**Crystals that contain sulfur: picking a crystal with the desired transverse speed of sound**

There are 14 crystals that contain sulfur to choose from, and the goal is a transverse speed of sound of 2.188 km/s within 0.070 km/s. Candidates are calculated in turn with PET-OMat-S in UPET 0.3.1.

Earlier calculations already provide the volume per atom of all candidates:

```
candidate,structure,volume per atom (Å³)
Li2SeS,P6_3mc,17.9
Zn3CdHgS5,R3m,22.6
CdHg3TeSeS2,Amm2,30.2
Mg2Cd3SeS4,R3m,25.6
Zn2BeSe2S,P3m1,20.5
Pb7Te2S5,C2/m,29.4
V4SeS7,R3m,17.9
Sc3MnS4,Pm-3m,17.6
GaAuTeS,Pm,28.5
GaAgHg2SeS3,Cm,25.4
AlInS3,R3c,19.9
Sc2TiS4Cl2,I4/mmm,28.9
Al2CdS4,spinel,19.9
Ni2SeS,R3m,14.9
```

In earlier results for crystals that contain sulfur, the volume per atom and the transverse speed of sound mostly move in opposite directions. A larger volume per atom therefore points to a lower transverse speed of sound, and that guides the choice.

The search begins with V4SeS7, which gives 2.506 km/s.

The last result lies above the target. Going to a larger volume per atom, the choice is Zn2BeSe2S with 20.5 Å³, giving 2.668 km/s.

The value for Zn2BeSe2S went away from the target despite its volume per atom, so that property alone does not settle it. The search goes on from here. To bring the value down, the next candidate has a larger volume per atom: GaAgHg2SeS3 (25.4 Å³). The result is 1.674 km/s.

The straight line through the two most recent results crosses the target at a volume per atom of about 22.9 Å³. Zn3CdHgS5, at 22.6 Å³, is the closest candidate left and gives 2.240 km/s.

That is within the tolerance, so this crystal is the one being looked for.